## Finding the share of Ca replaced by Ag that gives Ca (fcc) a chosen volume per atom

For Ca (fcc), the task is to find the share of Ca replaced by Ag at which the volume per atom equals 18.3 Å³ to within 1.0 Å³. The runs below are PW91 calculations done in GPAW. Keep in mind that the settings are fixed in advance. Only 0, 25, 50, 75 and 100 % can be used.

The first run, at 25 %, gives 32.0 Å³. That is too high. To find out which way to move, a second run at 75 % is needed. It gives 21.1 Å³. The value moved toward the target, though not far enough. So we continue to 100 %, which gives 17.8 Å³. This is within the tolerance, so the search ends after three runs.